Calculations with HSE06@PBE in GPAW, carried out for one candidate at a time, are used to find which of 15 crystals that contain potassium has a band gap of 4.693 eV within 0.100 eV. Before these calculations, the structures had been relaxed using PBEsol. The following table gives the known mean atomic mass of every candidate.

```
candidate            structure  mean atomic mass (u)
K2TaNbO6                  P4mm                    45
KLaAu4O8                   I-4                    78
K3MoF6                   Fm-3m                    33
KLiF2                   P4/mmm                    21
K3IO                     Pm-3m                    52
KCdCl3        cubic perovskite                    52
CsKSn2Br6               P4/mmm                    89
K2S2ClO4F                   Pm                    26
K4ZnAs2                   R-3m                    53
K4ZnAsP                    R3m                    47
KGaTeS                     R3m                    67
K3TaNb2O9               P4/mmm                    42
CsKAg4IBrCl4                Pm                    79
K2CaH4                  I4/mmm                    17
KNaTe                     Pnma                    63
```

For crystals that contain potassium, previous results show a smaller band gap in most cases where the mean atomic mass is higher. This relation directs the search. The search begins with KLaAu4O8, whose band gap comes out as 3.212 eV. As the result falls short of the target, the next candidate has a lower mean atomic mass. This is K4ZnAs2, at 53 u, which gives 1.387 eV. With K4ZnAs2, the result moves away from the target, which shows that the mean atomic mass is not all that counts. The search is continued. Since the result is too low, K2CaH4 is chosen next for its lower mean atomic mass (17 u). Its calculation yields 4.646 eV. With its result inside the tolerance, this crystal is the one sought, and no further candidates are examined.